## Films that contain bromine screened for ionisation energy

The question is which of 9 films that contain bromine has an ionisation energy of 6.38 eV, within 0.09 eV. I calculated the ionisation energy for one candidate at a time, with HSE06@PBE in GPAW. The geometries come from an earlier relaxation with LDA. That is not the method behind the values here.

From earlier calculations we have the band gap for each candidate:

| candidate | crystal structure | film | band gap (eV) |
|---|---|---|---|
| Y3C2Br(11-20) | P-3m1 | 7.2 Å | 1.1 |
| Na4Br2O(001) | I4/mmm | 21.8 Å | 3.8 |
| CsPbBr3(010) | Pnma | 4.5 Å | 4.1 |
| RbGaBrF3(100) | – | 7 Å, Br at the surface | 5.5 |
| NaYAsBr(11-20) | R3m | 12.4 Å | 2.4 |
| Na2BrCl(11-20) | R-3m | 15.9 Å | 5.3 |
| MgSn2Br6(10-10) | P-31m | 18.2 Å | 2.6 |
| RbBr(110) | CsCl type | 16.8 Å | 5.0 |
| K2BrCl(10-10) | R-3m | 3.8 Å | 4.4 |

I went by a trend seen in earlier results for films that contain bromine. Those with a larger band gap mostly have a higher ionisation energy.

The search began with Na2BrCl(11-20). That gives 6.92 eV. The result is above the target. I moved to a crystal with a smaller band gap, K2BrCl(10-10) with 4.4 eV. It comes out at 6.30 eV. That matches the target of 6.38 eV. The search ends with this crystal, after two runs.